The task is to identify which of 16 single layers that contain sulfur reaches an electron affinity of 6.326 eV within 0.100 eV. Calculations with PBE in SIESTA 5.4.2 treat one candidate at a time. Earlier calculations provide the band gap for all candidates. These values are collected below.

| candidate | band gap (eV) |
|---|---|
| Ge2SeS | 1.45 |
| Bi2Te2S | 0.98 |
| Mo2TeS3 | 1.44 |
| BiSBr | 1.63 |
| ZrS2 | 1.14 |
| HfPtSe2S2 | 0.50 |
| Al2SeS2 | 0.61 |
| ZrPtSn2S8 | 1.05 |
| TiPtSe2S2 | 0.23 |
| PtSn3S8 | 1.59 |
| Zr3TiS8 | 0.70 |
| Hf3Se2S4 | 0.94 |
| Pb4S3O | 1.01 |
| HfSnS4 | 0.31 |
| ZrSnS4 | 0.20 |
| Pb2SO | 1.35 |

Among single layers that contain sulfur, a larger band gap mostly goes with a smaller value of electron affinity, according to earlier results. The search makes use of this.

Starting with Hf3Se2S4, the electron affinity is found to be 4.990 eV. Because the result is too low, HfSnS4 is calculated next. Its band gap of 0.31 eV is smaller, and it yields 6.317 eV. The crystal therefore meets the requirement, and no further candidate is examined.